Calculations with GLLB-SC in GPAW are used to identify which of 14 crystals that contain calcium reaches a band gap of 3.9 eV, within 0.2 eV, by taking the candidates one at a time. Before these calculations, the crystal structures had been relaxed with a different method, namely PBE+D3(BJ). The mean atomic mass is already known for every candidate, and the table below lists it.

```
candidate,mean atomic mass (u)
CaZnBr4 (C2/m),71
CaZn2CdBr8 (P-1),77
Ca4PI5 (I4/mmm),83
CaCdBr4 (P2/m),79
CaSnF4 (P4/nmm),39
Ca4BiI5 (I4/mmm),100
CaMgCl4 (P2/m),34
CaPb3I8 (P-3m1),140
CaMgPI (R3m),56
Ca2SnPbF8 (P4mm),47
CaClF (P3m1),32
Ca4AsI5 (I4/mmm),87
CaPbF4 (P4/nmm),54
CaBiS2F (P4/nmm),66
```

The choice of candidates is guided by what earlier results show for crystals that contain calcium, namely that those with a higher mean atomic mass mostly have a smaller band gap.

1. The search begins with CaZnBr4, which yields 4.9 eV.
2. That result is too high, so a crystal with a higher mean atomic mass comes next: Ca4AsI5, whose mean atomic mass is 87 u. It gives 3.9 eV.

Because this result meets the target of 3.9 eV within the tolerance, this crystal is the one the search was after.